The task is to find, among 11 crystals that contain aluminium, one with a bulk modulus of 220 GPa to within 7 GPa. Candidates are calculated one by one with PET-OMat-S in UPET.

The following table gives, for each candidate, the formation energy as found in earlier calculations.

| candidate | structure | formation energy (eV/atom) |
|---|---|---|
| TiAlWC | P-3m1 | -0.4052 |
| AlGaIn4Sb6 | P3m1 | -0.1066 |
| Al3Co2Cu | C2/m | -0.2197 |
| Sc2Al2GaInN6 | Cm | -1.0617 |
| Ti2AlMoC2 | P6_3mc | -0.6672 |
| AlCo2Cu | P3m1 | -0.0078 |
| NbAlRu2 | Heusler | -0.6192 |
| AlCu8 | I4/mmm | -0.0848 |
| YSc2Al3N6 | Cm | -1.4287 |
| Al4RhIr3 | Im-3m | -0.9887 |
| AlGa3In2Sb4As2 | Cm | -0.1479 |

Among crystals that contain aluminium, a higher formation energy has mostly gone with a lower bulk modulus in earlier results, and the choice is guided by this.

The first candidate is AlCo2Cu, with a bulk modulus of 146 GPa. With the result below the target, NbAlRu2 follows, having a formation energy of -0.6192 eV/atom, which is lower. Its result is 224 GPa. The result falls within the tolerance of the target, so this is the crystal being sought.